**A target elastic constant C44 among crystals that contain tantalum**

We want a crystal with an elastic constant C44 of 176 GPa, to within 7 GPa, from a list of 12 crystals that contain tantalum. The calculations, with PET-OMAD-S in UPET, go one candidate at a time. Here is the formation energy for each candidate, as found in earlier calculations.

```
candidate	formation energy (eV/atom)
TiTa2N (P4/nmm)	-0.91
ZrTiTa12 (R-3)	0.03
Ta4VC5 (R-3m)	-0.64
Ta3VMoC5 (R3m)	-0.49
Ti2Ta3Si2C3 (R3m)	-0.69
TaNb2P3 (P-6m2)	-1.07
Ta3Pb (Pm-3n)	0.25
Ta3Sb (Pm-3n)	-0.15
Ta6GaPt (Pm-3)	-0.30
TaWMoAs3 (P-6m2)	-0.26
Ta6AlSiC4 (P-6m2)	-0.63
Ti3Ta2 (P3m1)	0.10
```

The choice of candidates is guided by what earlier results show for crystals that contain tantalum: a higher formation energy usually comes with a lower elastic constant C44. For Ti2Ta3Si2C3, tried first, the elastic constant C44 is 23 GPa. The last result lies below the target, which calls for a lower formation energy. The candidate TaNb2P3, at -1.07 eV/atom, yields 176 GPa. The calculation for TaNb2P3 gives 176 GPa, close enough to 176 GPa, and the search ends after two runs.